A survey of crystals of space group Pm in pursuit of a target density

Which of 10 crystals of space group Pm has a density of 5.725 g/cm³, within 0.200 g/cm³? The density is calculated with PET-MAD-S 1.6 in UPET, one candidate at a time. As a guide, the following table gives the mean atomic mass of each crystal, already known.

```
candidate      mean atomic mass (u)
In2Ag2Te3Se                  113.39
In4Ag3Bi                     123.98
Zn4Hg4Te4Se3S                115.20
Al4Ga3InN8                    34.00
ScRh6Se2C2                    76.76
Al2InSbAs4                    73.78
Mg2ZnCdS4                     44.33
Zr2TiPdSi4                    56.13
Zr3Si2GeN8                    36.75
Ge4Bi3SbTe10                 128.62
```

The choice of candidates is guided by a trend seen in earlier results for crystals of space group Pm, in which a higher mean atomic mass is mostly accompanied by a higher density. The first calculation, for Zr3Si2GeN8, yields 4.431 g/cm³. The result falls short of the target, and the search turns to a higher mean atomic mass. The choice is Zr2TiPdSi4, at 56.13 u, which yields 5.636 g/cm³. This crystal is therefore the one sought, and the search ends here.